Selection of a crystal with a specified effective electron mass from crystals that contain nitrogen

The question addressed was which of 12 crystals that contain nitrogen attains an effective electron mass of 0.434 mₑ, within 0.020 mₑ. The effective electron mass was calculated successively for single candidates, using PBEsol with VASP. The band gap of each candidate is known from earlier calculations and is listed below.

```
candidate   structure  band gap (eV)
ScN          P6_3/mmc           0.31
GeSn5N8          R-3m           0.30
Zn2GeSnN4          Pc           0.78
Y2AlGa3N6          P1           2.39
Li4NCl           R-3m           1.70
Al7BN8             Cm           4.05
La2In2N3F3         Pm           1.39
GaIn2B3N6          Cm           1.44
Zr3Hf3N4O6         Cm           2.71
ScGa2In3N6       C2/m           1.08
Si3Sn3N8           Pm           1.42
ScAl2InN4       P-42m           2.31
```

In earlier results for crystals that contain nitrogen, candidates with a larger band gap mostly showed a larger effective electron mass as well. The search is directed accordingly.

For Y2AlGa3N6, calculated first, the result was 0.710 mₑ. Since the last result was too high, a candidate with a smaller band gap was taken. For La2In2N3F3 (1.39 eV), 0.368 mₑ was obtained. A linear estimate from the last two results indicated a band gap of about 1.58 eV. The nearest remaining candidate, Li4NCl (1.70 eV), yielded 0.422 mₑ. This crystal meets the tolerance and is recorded as the result of the search, which required three runs.